## Finding a crystal with a chosen maximum zone-centre phonon frequency without LO shift among crystals of space group P3m1 that contain tellurium

Which of 9 crystals of space group P3m1 that contain tellurium has a maximum zone-centre phonon frequency without LO shift of 246.8 cm⁻¹, within 5.0 cm⁻¹? The maximum zone-centre phonon frequency without LO shift is calculated with PBEsol+D3 in SIESTA 5.4.2, one candidate at a time. The table below lists the volume per atom for each candidate, taken from earlier calculations.

```
candidate  volume per atom (Å³)
Mg4TeS3                  24.786
Zn2TeSe                  25.249
Ga2TeSe                  26.918
In4TeSe2S                29.346
Zn4TeS3                  20.610
Zn3Te2Se                 26.101
Cd4TeS3                  25.861
Ga4TeSe2S                24.540
GaIn3Te4                 33.035
```

The choice is guided by earlier results for crystals of space group P3m1 that contain tellurium: in these, a larger volume per atom mostly accompanies a lower maximum zone-centre phonon frequency without LO shift.

Starting with Ga4TeSe2S, the result is 326.8 cm⁻¹. The result exceeds the target, so the search turns to a larger volume per atom. With In4TeSe2S, whose volume per atom is 29.346 Å³, the value is 259.0 cm⁻¹. Since the result is too high, GaIn3Te4 is chosen next for its larger volume per atom of 33.035 Å³. The result is 249.3 cm⁻¹. This lies within the tolerance of the target, and the crystal is the one looked for. The search ends after three runs.